The aim was a strain normal to the plane of 0.23 % for GaAlN2 (P3m1), within 0.05 %, by varying the biaxial strain in the (0001) plane. Calculations used PBEsol in Quantum ESPRESSO 7.5. Only -1, -0.5, +0.5 and +1 % are available as settings for the runs.

A first calculation at +1 % yields −0.53 %.

The current result is too low. Because a crystal that is stretched in a plane usually gets thinner across it, the search moved to +0.5 %, which gave −0.27 %.

A straight line through the last two runs points to about −0.46 %. The run at −0.5 %, the nearest setting, gives 0.26 %.

This lies within the tolerance, which ends the search after three runs.